### Log: mean nearest-neighbour distance of W3Mo (P2/m) as a function of shear strain between [001] and [010]

Question for this entry: at which shear strain between [001] and [010] does the mean nearest-neighbour distance of W3Mo (P2/m) come to 2.725 Å (within 0.002 Å)? I answer it with EAM runs in LAMMPS 22 Jul 2025. My runs have to be done at one of 0, +1.5, +3 and +4.5 %.

The first run, at 0 %, gives 2.736 Å. My starting point was already at the end of the range, and the result there was too high. That leaves only one direction to go, so the next run was +1.5 %, which gave 2.724 Å. This is within tolerance, so the search ends after two runs.